The target is an elastic constant C44 of 40.59 GPa, with a tolerance of 1.00 GPa. The candidates are 12 crystals of space group R3m that contain phosphorus. The elastic constant C44 comes from PET-OMat-S calculations in UPET, one crystal at a time.

The mean nearest-neighbour distances of the candidates come from earlier calculations. They are as follows.

```
candidate    mean nearest-neighbour distance (Å)
Ga2In5As3P4                                2.547
Al2PN                                      2.038
Al5SbAs3P                                  2.472
Al5Sb2P3                                   2.443
Al2AsP                                     2.410
Ga3In4AsP6                                 2.480
Ga5SbAs3P                                  2.479
In5SbAs3P                                  2.670
B5SbAs3P                                   2.066
InBAsP                                     2.156
Al3Ga2As4P                                 2.453
AlInP2                                     2.426
```

Among crystals of space group R3m that contain phosphorus, those with a larger mean nearest-neighbour distance mostly have a lower elastic constant C44. The search uses this as a guide.

Starting with In5SbAs3P gives 20.94 GPa.

The result is below the target. The next candidate should have a smaller mean nearest-neighbour distance. Ga5SbAs3P, at 2.479 Å, gives 33.25 GPa.

Linear estimate from the last two results: mean nearest-neighbour distance of about 2.365 Å. Nearest remaining candidate: Al2AsP, at 2.410 Å. Result: 37.87 GPa.

The value falls short. Moving to a smaller mean nearest-neighbour distance, the next candidate is InBAsP (2.156 Å). It gives 41.08 GPa.

That is close enough to 40.59 GPa. This crystal is the one looked for.